The target is a lattice parameter b of 6.05 Å for AgCNO (P2_1/m), within 0.02 Å. To find the pressure that gives it, runs with rev-vdW-DF2 in VASP were made. Runs are restricted to 0, 1.5, 3 and 4.5 GPa, and no intermediate settings can be computed.

A first run at 0 GPa results in 6.24 Å. So far the value is too high. Since pressure usually shortens the lattice parameters, the next setting lies on the side that corrects this, and 3 GPa gives 5.94 Å.

From a linear estimate through the last two runs, the target lies at about 1.9 GPa. The closest setting, 1.5 GPa, gives 6.06 Å. The target of 6.05 Å is met within the tolerance, and no further runs are needed.

All runs described above are listed below in the order in which they were made.

| pressure (GPa) | b (Å) |
|---|---|
| 0 | 6.24 |
| 3 | 5.94 |
| 1.5 | 6.06 |